The question is at which strain along [111] under uniaxial stress the magnetocrystalline anisotropy energy of MnAu2Sn (Heusler) reaches 0.0102 meV/atom, within 0.0040 meV/atom. Calculations with PBEsol in VASP 6.6.1 provide the answer. Calculations are available only at -1.5, -0.75, 0, +0.75 and +1.5 %, so the search is confined to these settings.

At -1.5 %, the initial run yields -0.0447 meV/atom. With the first run placed at one end of the range of settings and its result too low, the remaining candidates all lay on one side, and the following run, at 0 %, gave 0.0000 meV/atom. The previous step fell short of the target, so the setting was taken further, to +1.5 %, where the value is 0.0386 meV/atom. Since the target falls between the values obtained at 0 % and +1.5 %, the setting +0.75 % is tried next, yielding 0.0206 meV/atom. The search ended without a suitable setting. The target of 0.0102 meV/atom lies between the results for the neighbouring settings 0 % and +0.75 %, but neither comes within the tolerance. The closer of the two is 0 %, with 0.0000 meV/atom, and a straight line between the two results reaches the target at about +0.37 %.